Locating the share of O replaced by S at which ZrHfO4 (Cmmm) attains a prescribed formation energy

We ask what share of O replaced by S brings the formation energy of ZrHfO4 (Cmmm) to −2.57 eV/atom, allowing a deviation of 0.10 eV/atom. The answer is sought through calculations with PBE in GPAW 26.7.0. Only the settings 0, 25, 50, 75 and 100 % are open to calculation, which means that the value in question has to be located within this fixed set.

The search opens with a run at 100 %, which gives −1.47 eV/atom. The search began at an end of the available settings, where the result proved too high. With every remaining option on the opposite side, the natural next step was 75 %, and it produced −1.90 eV/atom.

Taking the last two results as lying on a straight line gives an estimate of about 36 % for the target. The closest setting available is 25 %, where the calculation gives −2.85 eV/atom. A straight line through the last two runs reaches the target at about 40 %. The nearest available setting is 50 %, which gives −2.34 eV/atom. With 25 % and 50 % adjacent among the available settings and their results lying on opposite sides of −2.57 eV/atom, no setting remains that could satisfy the tolerance. The nearest result, −2.34 eV/atom, comes from 50 %. A linear estimate between the two suggests that the target would be met at about 39 %.